**Crystals that contain potassium: which one has the wanted band gap**

The target is a band gap of 5.24 eV, with a tolerance of 0.10 eV. There are 9 crystals that contain potassium to choose from. Each band gap comes from an HSE06@PBE calculation in GPAW. The input structures had been relaxed with r2SCAN. For every candidate, the mean atomic mass is already available. The list follows.

| candidate | structure | mean atomic mass (u) |
|---|---|---|
| KInS2 | R-3m | 55 |
| KYSn2O6 | Amm2 | 46 |
| KLaSn2O6 | P4/mmm | 51 |
| K2SiF6 | Fm-3m | 24 |
| KGaSe2 | I-42d | 67 |
| K2TaNbO6 | Fm-3m | 45 |
| KAgI2 | P-3m1 | 100 |
| CsKPtC2 | P2/m | 78 |
| KNaH4N2 | Pm | 12 |

Among crystals that contain potassium, a higher mean atomic mass usually goes with a smaller band gap. The search uses this to pick the next candidate. Candidate one is K2SiF6. Its calculated band gap is 9.90 eV. The value is too high. The next crystal, CsKPtC2, has a higher mean atomic mass of 78 u. The result is 1.43 eV. From a straight line through the last two results, the mean atomic mass should be about 54 u. KInS2, with 55 u, is the nearest one left. It gives 2.83 eV. The value is too low. The next crystal, K2TaNbO6, has a lower mean atomic mass of 45 u. The result is 3.66 eV. Result: none found. The mean atomic mass sought lies between 24 u and 45 u, judging by the search rule and the data gathered. Every candidate inside that window has already been tried. The best result belongs to K2TaNbO6, at 3.66 eV.